## A crystal with the target refractive index among crystals of space group Cmm2

The aim of this search is a refractive index of 2.86 within 0.03 among 16 crystals of space group Cmm2. The refractive index of each candidate was calculated individually with PBEsol in VASP. From earlier calculations, I have the following values of band gap for the candidates.

```
candidate     band gap (eV)
Ti2GeSnO8               1.6
HfGe2SnO8               1.8
TiSiSn2O8               1.9
Nb2MoO8                 1.3
Mg2ZnCdSe2S2            1.8
Zn3SnSe2S2              0.3
Si2GeSnO8               2.4
TaCu3Se2S2              1.6
Zr2TiSiO8               2.2
VCu3Se2S2               0.9
Mg3HgSe2S2              1.5
Zr2SiGeO8               2.5
Zr2GeSnO8               2.5
HfSiSn2O8               2.0
NbCu3Se2S2              1.4
Hf2SiGeO8               2.7
```

In earlier results for crystals of space group Cmm2, the ones whose band gap is larger mostly have a refractive index that is lower. This trend, which I apply only within crystals of space group Cmm2, guided the choice.

For the first candidate, Zr2TiSiO8, the calculation gives 2.35.

To raise the result, I turned to VCu3Se2S2, which has a smaller band gap of 0.9 eV. Its result is 2.86.

This crystal is therefore the one I was looking for.